The question is this. Which of 9 crystals that contain indium has an elastic constant C12 of 28 GPa, within 3 GPa? The elastic constant C12 is calculated for one candidate at a time, with PET-OMat-S in UPET.

Each candidate's volume per atom is available from earlier calculations. These values appear in the table that follows.

```json
[
  {"candidate": "In2CdSiAs4", "structure": "I-42m", "volume per atom (Å³)": 27.2},
  {"candidate": "InCo6BiN2", "structure": "P4/mmm", "volume per atom (Å³)": 11.9},
  {"candidate": "Al4GaInSb6", "structure": "P3m1", "volume per atom (Å³)": 31.2},
  {"candidate": "InAu2SnSb", "structure": "P3m1", "volume per atom (Å³)": 25.2},
  {"candidate": "InFeBi2O6", "structure": "R3", "volume per atom (Å³)": 13.9},
  {"candidate": "Ga4InSb3N2", "structure": "R3m", "volume per atom (Å³)": 23.1},
  {"candidate": "InCu2Ag", "structure": "F-43m", "volume per atom (Å³)": 15.9},
  {"candidate": "Ti4AlInC2", "structure": "P-6m2", "volume per atom (Å³)": 14.6},
  {"candidate": "InCuAuBi", "structure": "P3m1", "volume per atom (Å³)": 22.6}
]
```

Earlier results suggest a rule that holds for crystals that contain indium. Where the volume per atom is larger, the elastic constant C12 is mostly lower. We follow this rule in choosing candidates.

A first calculation, for InCo6BiN2, gives an elastic constant C12 of 118 GPa.

Too high. We move to a larger volume per atom and select Al4GaInSb6, with 31.2 Å³. There the value is 28 GPa.

This is the crystal we were looking for.